For CuAuSn2 (P-3m1), the strain along [0001] under uniaxial stress is varied until the calculated mean nearest-neighbour distance equals 2.636 Å within 0.004 Å. All runs use PET-OMAD-S in UPET 0.3.1. Calculations are available only at the following settings: -3, -1.5, 0, +1.5 and +3 %.

An initial run is made at 0 % and gives 2.670 Å. With the result too high, the next setting is chosen on the side indicated by physics: stretching a crystal usually moves its atoms apart. The run at -1.5 % returns 2.653 Å. The linear estimate based on the last two runs is approximately -3.0 %. The closest setting that can be used is -3 %, and it yields 2.636 Å. The result agrees with the target of 2.636 Å within the tolerance, so no further runs are needed.

All runs discussed in the preceding text are summarized in the table below, in order of execution.

| strain (%) | mean nearest-neighbour distance (Å) |
|---|---|
| 0 | 2.670 |
| -1.5 | 2.653 |
| -3 | 2.636 |